For Co2NiSi6 (P-3m1), the question was which pressure would bring the lattice parameter c to 9.0936 Å, within 0.0100 Å. Runs with PBEsol in Quantum ESPRESSO 7.5 were made to settle it. Calculations were limited to the settings 0, 4, 8, 12 and 16 GPa.

A first run was made at 0 GPa. It gave 9.2573 Å. Given a value that was too high, and given that pressure usually shortens the lattice parameters, the search moved to 8 GPa. The calculation returned 9.1413 Å. According to a straight line through the two latest points, the target lay near 11.3 GPa. A run at 12 GPa, as close to this as possible, gave 9.0887 Å. The value was within the tolerance of the target, which ended the search.